Search over biaxial strain in the (100) plane for a target mean nearest-neighbour distance in KLaSi4 (Pmmm)

The aim here is to find the biaxial strain in the (100) plane at which the mean nearest-neighbour distance of KLaSi4 (Pmmm) reaches 2.6658 Å within 0.0008 Å, using PBE calculations in VASP 6.6.1. Runs are available at 0, +1, +2 and +3 % and at no other settings, which means the setting in question can only be one of these.

Starting at +2 %, the calculation gives 2.6792 Å. It is known that stretching a crystal usually moves its atoms apart. With the current value too high, this pointed the search toward 0 %, and the run there gave 2.6663 Å. Since the value is within the tolerance, the search ends at this run, having used two runs in total.